## Selection of a crystal with a required band gap from crystals of space group P3m1 that contain oxygen

The question addressed here is which of 9 crystals of space group P3m1 that contain oxygen reaches a band gap of 2.8 eV, with a tolerance of 0.2 eV. It is answered by calculating the band gap with HSE06 in the unnamed plane-wave code, candidate by candidate. All structures used here were previously relaxed with PBEsol.

The following table lists the candidates together with their mean atomic mass, which is already known.

```
candidate    mean atomic mass (u)
ZrSi3O8                      25.3
Sr3ZrRuSnO9                  47.9
TiSi3O8                      21.7
Zn2GeO3                      41.9
Zn2CdO3                      48.5
HfSi3O8                      32.6
Sr3ZrTiRuO9                  43.1
LiCrSO                       26.7
MgZn3O4                      35.6
```

Previous results for crystals of space group P3m1 that contain oxygen suggest that the band gap is mostly smaller when the mean atomic mass is higher, and the candidates are chosen accordingly.

For the first candidate, Zn2CdO3, the calculation yields 1.4 eV. This lies below the target. With its lower mean atomic mass of 41.9 u, Zn2GeO3 is calculated next and gives 1.1 eV. Contrary to expectation, Zn2GeO3 gives a value further from the target. The mean atomic mass is evidently not the only factor, and the search proceeds. With the value too low, MgZn3O4 is chosen next for its lower mean atomic mass of 35.6 u. The calculation returns 2.9 eV. This crystal therefore meets the target of 2.8 eV within the tolerance and is the one sought.